## Control of entropy at 298 K in W (bcc) by pressure

This study identifies, by calculation, the pressure required for the entropy at 298 K of W (bcc) to equal 32.73 J/(K·mol of atoms) within 0.05 J/(K·mol of atoms). All runs use PBEsol as implemented in VASP. The search is restricted to the discrete settings 0, 2, 4 and 8 GPa.

A first run is performed at 4 GPa and gives 32.47 J/(K·mol of atoms). This falls short of the target, and a single run does not indicate the direction of change, so a second run is performed at 2 GPa, giving 32.70 J/(K·mol of atoms). As this matches 32.73 J/(K·mol of atoms) within the tolerance, the procedure is complete after two runs.